A Fermi velocity of 2.55 ×10⁵ m/s, within 0.30 ×10⁵ m/s, is the target of this search among 10 crystals of two elements. For each candidate, the Fermi velocity is obtained from a separate PBE calculation in VASP. The following table lists the volume per atom of every candidate, as known from earlier calculations.

<table>
<tr><th>candidate</th><th>structure</th><th>volume per atom (Å³)</th></tr>
<tr><td>GaP</td><td>P4/mmm</td><td>16.631</td></tr>
<tr><td>Cd2Bi</td><td>P6/mmm</td><td>26.987</td></tr>
<tr><td>AgTe</td><td>rock salt</td><td>25.047</td></tr>
<tr><td>CuIr</td><td>WC type</td><td>13.558</td></tr>
<tr><td>VS</td><td>NiAs type</td><td>13.336</td></tr>
<tr><td>MoGe2</td><td>I4/mmm</td><td>15.399</td></tr>
<tr><td>In3Ni</td><td>P4/mmm</td><td>21.530</td></tr>
<tr><td>Nb2W</td><td>CdI2 type</td><td>17.283</td></tr>
<tr><td>PdPt</td><td>I4_1/amd</td><td>15.400</td></tr>
<tr><td>FeSi</td><td>rock salt</td><td>13.067</td></tr>
</table>

In earlier results for crystals of two elements, the Fermi velocity is mostly higher when the volume per atom is larger. The selection of candidates is based on this.

The search starts with MoGe2, which gives 3.88 ×10⁵ m/s. This result is above the target, so a crystal with a smaller volume per atom is taken next: VS, whose volume per atom is 13.336 Å³. It gives 3.48 ×10⁵ m/s. A smaller volume per atom is sought in the next candidate because the last result lies above the target. This leads to FeSi, with 13.067 Å³, which gives 2.54 ×10⁵ m/s. With this result inside the tolerance, the crystal is identified as the one sought, after three runs.